Here the target is an in-plane stress of −5.34 GPa for ZrTiZn2O6 (C2/m), within 0.50 GPa, and the quantity we vary is the biaxial strain in the (001) plane. Calculations are done with rigid-ion Morse in LAMMPS 22 Jul 2025. Keep in mind that calculations are available only at -2, -1, +1 and +2 %, so the answer has to be one of these settings.

We start at +2 % and obtain 5.07 GPa.

So far the result is too high. Recall that more stretching needs more tensile stress. Following that, we try −1 % next and obtain −2.62 GPa.

From the last two runs, a linear estimate gives roughly −2.1 %. The closest available choice is −2 %, where we find −5.25 GPa.

That is within the tolerance, which ends the search after three runs.

Below, the runs described above are listed in the order in which they were carried out.

| strain (%) | in-plane stress (GPa) |
|---|---|
| 2 | 5.07 |
| −1 | −2.62 |
| −2 | −5.25 |